## Finding the thickness of a film with (001) faces that gives ZrSi2 (Cmcm) a desired density of states near the Fermi level

At which thickness of a film with (001) faces does the density of states near the Fermi level of ZrSi2 (Cmcm) come to 0.409 states/eV per atom, within a tolerance of 0.008 states/eV per atom? To answer this, a series of PBE calculations was run in CP2K. Calculations are available only at 3.7, 5.5, 7.4 and 9.2 Å, so the answer can be given only in terms of these settings.

The first run, at 9.2 Å, gives 0.380 states/eV per atom. The opening run used a setting at the limit of the range, and its value turned out to be too low. This left only one side of the range open, so the search moved on to 5.5 Å, where the value was 0.505 states/eV per atom. With the target lying between the values found at 5.5 Å and 9.2 Å, the search continues at 7.4 Å, between these two settings, where the result is 0.406 states/eV per atom. No further calculation is required, as this result already lies within the tolerance.